### Tuning the ionisation energy of Be2CdHgS4 (P3m1) by thickness of a film with (11-20) faces

The aim is to find the thickness of a film with (11-20) faces that brings the ionisation energy of Be2CdHgS4 (P3m1) to 6.098 eV, to within 0.020 eV. Calculations use PBEsol in VASP. Any run has to use one of 3.7, 5.6, 7.5 and 9.3 Å.

A first run at 7.5 Å returns 5.845 eV. Since the result falls short and a single run cannot show the direction, we probe 9.3 Å. The result is 5.628 eV.

The last step did not help, so the other side is tried at 5.6 Å, giving 6.006 eV. Going further in the same direction, 3.7 Å returns 6.095 eV. That is close enough to the target of 6.098 eV, and the search stops here.